**Volume per atom across crystals that contain barium: looking for a match to the target**

Which of 16 crystals that contain barium has a volume per atom of 34.358 Å³, within 0.600 Å³? The volume per atom was calculated with PBEsol in GPAW, one candidate at a time.

The mean atomic mass of every candidate is already known and is listed below.

```
candidate          structure  mean atomic mass (u)
Ba3ZrTi2O9              Cmmm                 49.53
Ba2HfTiO6              Fm-3m                 59.70
BaHfS3                I4/mcm                 82.40
BaTaO3      cubic perovskite                 73.26
Ba2LaCu3O7              Pmmm                 55.09
BaY2CoO5                Immm                 50.45
Ba3Fe2TeO5            P4/mmm                 66.48
BaTeSe                  Fmmm                114.63
Ba2NbBiO6             P4/mmm                 67.25
Ba2MgMoO6              Fm-3m                 49.09
BaCd2S3                 Cmmm                 76.39
Ba2VCrS6               P-3m1                 57.00
BaScO3      cubic perovskite                 46.06
BaZrSeO2              P4/mmm                 67.90
BaMgSO                   R3m                 52.42
Ba2SiGe3                Imm2                 86.77
```

Among crystals that contain barium, a higher mean atomic mass has mostly gone with a larger volume per atom in earlier results, and the search uses this.

First in line is Ba2MgMoO6. Its volume per atom is 13.127 Å³.

Too low, so we looked for a higher mean atomic mass. The choice is Ba2SiGe3, whose mean atomic mass is 86.77 u, and the result is 26.686 Å³.

The last two results, joined by a straight line, suggest a mean atomic mass of about 108.09 u. The nearest candidate still available is BaTeSe at 114.63 u. It gives 34.141 Å³.

The search is finished: this is the crystal that was sought, found after three runs.